The band gap of crystals of space group P2 that contain sulfur: a search for a given value

To identify which of 10 crystals of space group P2 that contain sulfur reaches a band gap of 1.39 eV within 0.06 eV, the band gap is calculated candidate by candidate with PBE as implemented in GPAW.

The formation energy of each candidate, known from earlier calculations, is listed in the following table.

```
candidate     formation energy (eV/atom)
HfSiGeS6                          -0.541
SiSnS4                            -0.395
AlGaCdS4                          -0.839
SiGeTeS3                          -0.351
TiSiS4                            -0.691
ZrSiGeS6                          -0.555
CdHgTeS                           -0.276
SiGePbS6                          -0.130
TaCu2AgTe2S2                      -0.440
WSiGeS6                           -0.214
```

In earlier results for crystals of space group P2 that contain sulfur, crystals with a higher formation energy were mostly found to have a smaller band gap, and this was taken into account in choosing the next candidate.

1. Calculation of TaCu2AgTe2S2 as the first candidate yields 1.32 eV.
2. To raise the result, a crystal with a lower formation energy is selected: HfSiGeS6 (-0.541 eV/atom). Its calculation yields 1.42 eV.

This crystal meets the target within the tolerance and is thus the one being looked for.